The mean nearest-neighbour distance of InN (zinc blende) was to be brought to 2.10 Å, within 0.01 Å, by choosing the pressure. Each run used TM in VASP. Runs were possible only at 0, 5, 10 and 15 GPa.

At 10 GPa, the first run gave 2.12 Å. The last value came out too high. As pressure usually brings the atoms closer together, the appropriate side was clear, and 15 GPa produced 2.10 Å. The result fell inside the tolerance, so no further runs were made. The search took two runs.